Among 11 crystals of 5 elements, we look for one with a formation energy of −0.43 eV/atom within 0.09 eV/atom. The formation energy is calculated for one candidate at a time with PBEsol in GPAW. The mean atomic mass is available for all candidates and appears in the following table.

| candidate | structure | mean atomic mass (u) |
|---|---|---|
| MgCdCu4Si2Se8 | Pm | 67.43 |
| Zn2Hg6Te6SeS | R3m | 138.18 |
| ZrHfSiGeS2 | Pmm2 | 72.42 |
| LuYSiGeO7 | P1 | 43.33 |
| Li4Mg2Sn2SeS7 | P1 | 38.57 |
| InNi6SnBiSb | Pmm2 | 91.64 |
| HfVNi4Pd2Ge4 | I4mm | 80.63 |
| MgTiCdSnO6 | R3 | 39.93 |
| Zn3SiGe2C3S3 | P31m | 41.81 |
| Al2GaInSe2S4 | Pm | 52.47 |
| Mg3Zn3CdHg5S12 | P31m | 73.71 |

Earlier results are available for crystals of 5 elements. They show that the formation energy mostly rises with the mean atomic mass, so a higher mean atomic mass points to a higher formation energy. This guides the selection.

The search starts with MgTiCdSnO6, which gives −2.23 eV/atom. Since the value is too low, InNi6SnBiSb is taken next for its higher mean atomic mass of 91.64 u. The result is −0.10 eV/atom. A straight line through the last two results puts the target at a mean atomic mass of about 83.63 u. Of the remaining candidates, HfVNi4Pd2Ge4 comes nearest, with 80.63 u. It gives −0.42 eV/atom. With −0.42 eV/atom, HfVNi4Pd2Ge4 meets the target of −0.43 eV/atom. The search took three runs.